Finding the pressure that gives BaF2 (fluorite) the wanted volume per atom

This entry searches for the pressure at which the volume per atom of BaF2 (fluorite) is 20.064 Å³, allowing 0.100 Å³. LAK calculations in VASP 6.6.1 supply the values. For reference, the settings that can be run are 0, 2.5, 5, 7.5 and 10 GPa. Values in between cannot be computed directly.

The first run, at 10 GPa, gives 17.823 Å³. So far the result is too low. It is known that pressure lowers the volume per atom. That points to 7.5 GPa as the next setting, and it gives 18.258 Å³.

From the last two runs, a linear estimate gives -2.9 GPa. The closest setting available is 0 GPa, and it gives 20.055 Å³. This meets the target of 20.064 Å³ within the tolerance, which ends the search.